**Searching crystals of two elements for a target volume per atom**

The target is a volume per atom of 15.0 Å³, within 0.7 Å³. There are 13 crystals of two elements to choose from. Candidates are calculated one by one, using CHGNet 0.3.0 in the chgnet package. The table below shows the known mean atomic mass of each candidate.

| candidate | structure | mean atomic mass (u) |
|---|---|---|
| NiCu3 | Cu3Au type | 62 |
| ZrH2 | fluorite | 31 |
| V6O13 | C2/m | 27 |
| InHg | WC type | 158 |
| NbGa2 | P6_222 | 77 |
| HgS | zinc blende | 116 |
| WN | WC type | 99 |
| NbN | I4_1md | 53 |
| Fe3Si | Cu3Au type | 49 |
| PbS | rock salt | 120 |
| RhGe | Pnma | 88 |
| NdS | rock salt | 88 |
| CrAs | Pnma | 63 |

For crystals of two elements, earlier results link two properties. When the mean atomic mass is higher, the volume per atom is mostly larger. The search follows this trend.

Start with NdS. The calculation gives 23.8 Å³. This lies above the target. A lower mean atomic mass should help. Fe3Si is taken next, with a mean atomic mass of 49 u. The result is 10.9 Å³. A linear estimate points to a mean atomic mass of roughly 61 u. Of the remaining crystals, NiCu3 is closest, with 62 u. The calculation gives 11.5 Å³. That is too low. So the next crystal should have a higher mean atomic mass. The choice is NbGa2, with a mean atomic mass of 77 u. It gives 16.5 Å³. A linear estimate from the last two results gives a mean atomic mass of about 72 u. CrAs is nearest among those left. Its mean atomic mass is 63 u, and it gives 15.3 Å³. The search ends here. This crystal is the one sought.